Search over biaxial strain in the (010) plane for the target volume per atom of WMo7N8 (Cm)

The goal is the biaxial strain in the (010) plane that brings the volume per atom of WMo7N8 (Cm) to 10.27 Å³, with a tolerance of 0.03 Å³. The runs use SevenNet-0 in SevenNet. The search is limited to the settings -3, -1.5, 0, +1.5 and +3 %.

A first run at -3 % returns 10.07 Å³.

The current result is too low, and stretching a crystal usually gives it more volume. The next run therefore uses 0 % and yields 10.29 Å³.

That is within the tolerance, which ends the search after two runs.

Interpolating between the runs puts exactly 10.27 Å³ at about -0.27 %.